At which biaxial strain in the (0001) plane does the in-plane stress of Co5Cu3 (P-6m2) reach −4.348 GPa, within 0.800 GPa? We answer this with SevenNet-l3i5 calculations in SevenNet. Runs can be performed at -2.4, -1.2, +1.2 and +2.4 %, but not at any intermediate setting.

Our first run is at +1.2 % and gives 3.926 GPa. Given that more stretching needs more tensile stress, we step from a result that is too high to −1.2 %. There we find −4.107 GPa. The result falls within the tolerance, and no further runs are needed.